**The share of N replaced by C that gives ZrN (rock salt) a chosen density of states near the Fermi level**

This search looks for the share of N replaced by C that brings the density of states near the Fermi level of ZrN (rock salt) to 0.185 states/eV per atom. A deviation of up to 0.010 states/eV per atom is accepted. All runs use LAK in VASP. The atomic positions and cell shapes were taken from a prior PBE relaxation. Only the settings 0, 33.3, 66.7 and 100 % were available for the runs.

The starting point is 33.3 %. It gives 0.267 states/eV per atom. The value exceeds the target. A second run at 66.7 % is needed to find the direction. It yields 0.189 states/eV per atom. The run at 66.7 % gives 0.189 states/eV per atom, which is close enough to 0.185 states/eV per atom. This concludes the search.